### Finding the share of Ga replaced by Al that gives GaCuS2 (R-3m) a set volume per atom

r2SCAN calculations in the unnamed plane-wave code are used to find the share of Ga replaced by Al at which GaCuS2 (R-3m) has a volume per atom of 18.600 Å³, to within 0.050 Å³. The available settings are 0, 33.3, 66.7 and 100 %, and no runs can be made at other values.

First run at 0 %: 19.246 Å³.

First run at an extreme setting: the value is too high. All remaining settings lie on one side of it. Next is 66.7 %, with a result of 18.757 Å³.

Drawing a straight line through the last two results gives about 88 %. 100 % is the nearest setting and yields 18.503 Å³.

Neither 66.7 % nor 100 % gives a result within the tolerance, although the target of 18.600 Å³ lies between them and no setting lies between the two. The nearer result comes from 100 %: 18.503 Å³. Interpolating linearly gives roughly 87 % for the setting that would hit the target.